# Bi (Pm-3m): adjusting volume per atom to reach a wanted pressure

For Bi (Pm-3m), we look for the volume per atom that brings the pressure to −0.1 GPa, allowing a tolerance of 0.6 GPa. Each run is a calculation with BLYP in the unnamed code. The calculations are limited to a fixed set of settings, namely 33.333, 34.848, 36.363, 39.393 and 42.423 Å³, and no values in between are available.

We begin at 39.393 Å³ and obtain −1.3 GPa.

The value so far is too low. Since a smaller volume means a higher pressure, the next setting should lie on the side this indicates, and so we take 34.848 Å³, which gives 3.9 GPa.

The runs at 34.848 Å³ and 39.393 Å³ fall on either side of the target. So 36.363 Å³ is next, and it yields 1.7 GPa.

No available setting meets the tolerance. The target of −0.1 GPa lies between the results for the neighbouring settings 36.363 Å³ and 39.393 Å³, yet both miss it by too much. The nearest is 39.393 Å³, with −1.3 GPa, and linear interpolation places the target at roughly 38.2 Å³.